Finding among crystals that contain tin a crystal with a target minimum direct gap

We searched among 9 crystals that contain tin for one with a minimum direct gap of 3.14 eV, within 0.09 eV, calculating the minimum direct gap of one candidate at a time with GLLB-SC in GPAW 26.7.0. Before these calculations, the crystal structures had been relaxed with rev-vdW-DF2.

The known mean atomic mass of each candidate is given below.

| candidate | mean atomic mass (u) |
|---|---|
| SnO (Pmn2_1) | 67.35 |
| GeSnS2 (Pmn2_1) | 63.86 |
| SiSnTe2F2 (Pmn2_1) | 73.33 |
| HfSn2SeS5 (P3m1) | 72.80 |
| SiSnS2F2 (Pmn2_1) | 41.49 |
| GeSnTeSe (P2_1/m) | 99.48 |
| SiSnSe2F2 (Pmn2_1) | 57.12 |
| PtSn2SeS5 (P3m1) | 74.64 |
| GeSnBi4Se8 (C2/m) | 118.50 |

Among crystals that contain tin, earlier results showed that the minimum direct gap was mostly smaller where the mean atomic mass was higher. The search followed this trend. Starting with GeSnS2, we found a minimum direct gap of 1.83 eV. The last value fell short of the target, so SiSnS2F2, with its lower mean atomic mass of 41.49 u, was calculated next, giving 3.11 eV. At 3.11 eV, the result for SiSnS2F2 met the target, and two runs had been needed in all.